Finding a target band gap for NaCrO2 (C2/m) by varying the biaxial strain in the (001) plane

Using LDA in CP2K 2026.2, we calculate the band gap of NaCrO2 (C2/m) at several settings of the biaxial strain in the (001) plane, looking for the one that gives 1.35 eV within 0.01 eV. The structures used here were relaxed beforehand with PBEsol, another method. Runs are available at -4.5, -3, -1.5 and 0 % and at no other settings.

To begin, we try 0 %. The result is 1.39 eV. The value from the first run, made at the end of the range, is too high. The remaining settings all lie on one side, so -3 % comes next. It yields 1.25 eV. The straight line through our last two points crosses the target near -0.9 %. Running at -1.5 %, the closest setting, gives 1.35 eV. This lies within the tolerance, so we are done.